Using UPET 0.3.1 with PET-OMat-S, we searched for the share of As replaced by P that brought the mean nearest-neighbour distance of AlGa3SbAs3 (Pmm2) to 2.43 Å, within a tolerance of 0.01 Å. Only the settings 0, 33.3, 66.7 and 100 % were available for the calculations.

The first run, at 0 %, gave 2.51 Å. With the first result too high at an end of the available range, all remaining candidates lay on a single side. 33.3 % was tried next and gave 2.47 Å. A straight line through the last two runs reached the target at about 67 %. The nearest available setting, 66.7 %, gave 2.45 Å. Continuing in the same direction beyond the last setting, a run at 100 % gave 2.42 Å. The result was accordingly accepted as matching the target of 2.43 Å, and the search was stopped. Exactly 2.43 Å would be reached at about 88.9 %, as estimated by interpolation between the runs.